### Finding the thickness of a film with (100) faces that gives BaIF (P4/nmm) a target mean nearest-neighbour distance

For BaIF (P4/nmm), the mean nearest-neighbour distance should come to 2.885 Å, within 0.002 Å. Calculations with PET-MAD-S 1.6 in UPET determine the thickness of a film with (100) faces needed. Calculations are available only at the following settings: 6.9, 9.2, 11.5 and 13.8 Å.

The search begins at 11.5 Å, with a result of 2.898 Å.

The result exceeds the target. A second run at 9.2 Å, needed to find the direction, yields 2.885 Å.

The search is complete, since the result now meets the target of 2.885 Å within the tolerance. It used two runs.